Search over 9 crystals with the rock-salt structure that contain arsenic for a density of 6.39 g/cm³, within 0.09 g/cm³. Method: r2SCAN. Program: VASP 6.6.1. One candidate per run. The mean atomic mass of each candidate is already known:

```
candidate  mean atomic mass (u)
InAs                         95
GaAs                         72
NbAs                         84
AgAs                         91
DyAs                        119
SnAs                         97
AsH                          38
TaAs                        128
BAs                          43
```

Earlier results for crystals with the rock-salt structure that contain arsenic show that a higher mean atomic mass mostly goes with a higher density. This guides the choice.

Run 1 is InAs. Its density comes out as 6.85 g/cm³. The result is above the target. NbAs has a lower mean atomic mass (84 u) and is tried next. It gives 7.63 g/cm³. NbAs goes against the rule of thumb. Its result is further from the target. The mean atomic mass alone does not decide. The search continues. To bring the result down, GaAs is calculated next, with a lower mean atomic mass of 72 u. It gives 6.35 g/cm³. This crystal meets the target. Done.